# Dependence of the maximum zone-centre phonon frequency without LO shift of CaTe (rock salt) on biaxial strain in the (001) plane

For CaTe (rock salt), we seek the biaxial strain in the (001) plane giving a maximum zone-centre phonon frequency without LO shift of 163.02 cm⁻¹, with a tolerance of 2.00 cm⁻¹, from PBEsol calculations carried out in VASP 6.6.1. Calculations are available only at -3.6, -2.4, -1.2 and 0 %.

We begin at -1.2 %, which gives 176.09 cm⁻¹. The value is too high. One run cannot indicate the direction, so we add a second run at -3.6 %, which gives 205.00 cm⁻¹. A straight line through the two most recent points meets the target near -0.1 %. The run at 0 %, the nearest possible setting, yields 162.18 cm⁻¹. This value falls within the tolerance, and no further runs are needed.